The aim is to identify, among 11 point defects in crystals that contain silicon, one with a defect formation energy of 14.33 eV (within 0.30 eV), calculating candidates one after another with LDA in Quantum ESPRESSO. Earlier calculations provide the outward shift of the neighbours of each candidate, as given in the table below.

```
candidate  crystal structure                                             defect  mean outward shift of neighbours (Å)
SiC                   P6_3mc          C vacancy (site 1 of 2), cell of 31 atoms                                  0.03
WMo2Si6                 C222                       Mo vacancy, cell of 35 atoms                                 −0.07
ZrSi5N8                  I-4         Si vacancy (site 2 of 2), cell of 27 atoms                                  0.64
MoSiGe                  I4mm                Ge-on-Mo antisite, cell of 27 atoms                                  0.06
Si3GeO8                   C2  Ge-on-Si antisite (site 1 of 2), cell of 24 atoms                                  0.12
WMoSi3Ge                P4mm                 Si-on-W antisite, cell of 24 atoms                                  0.02
NiSi2               fluorite                       Ni vacancy, cell of 23 atoms                                 −0.09
Si2GeC                   R3m         Si vacancy (4-fold site), cell of 27 atoms                                  0.15
Si7Ge3                   R3m         Si vacancy (site 2 of 7), cell of 29 atoms                                 −0.32
Co3NiSi8               Pm-3m                Si-on-Co antisite, cell of 24 atoms                                  0.13
SnSiO4                  Cmmm                       Si vacancy, cell of 23 atoms                                  0.20
```

Among point defects in crystals that contain silicon, a larger outward shift of the neighbours has mostly gone with a higher defect formation energy in earlier results, and the choice of candidates follows this trend. The first candidate is the C vacancy in SiC, with a calculated defect formation energy of 4.11 eV. Since the value is below the target, the next choice is the Si vacancy in SnSiO4, whose outward shift of the neighbours is larger at 0.20 Å. The result is 14.34 eV. This crystal is therefore the one sought, and the search ends here.